## Which thickness of a film with (100) faces gives the target density of states near the Fermi level in TaNbN2 (Imm2)

Aim: find the thickness of a film with (100) faces at which TaNbN2 (Imm2) has a density of states near the Fermi level of 0.48 states/eV per atom, within 0.01 states/eV per atom. Method: PBEsol, run in Quantum ESPRESSO 7.5. The choice is restricted to 4.4, 5.9, 7.3 and 8.8 Å.

The first run, at 4.4 Å, gives 0.89 states/eV per atom. 5.9 Å comes next and gives 0.54 states/eV per atom. The opening run, made at the end of the range, came out too high, which left only one direction to search. That moved towards the target without reaching it, so the next run goes further, to 7.3 Å. It gives 0.51 states/eV per atom. Still short of the target, so the search continues in the same direction to 8.8 Å, giving 0.48 states/eV per atom. This lies close enough to the target of 0.48 states/eV per atom, and the search stops after four runs.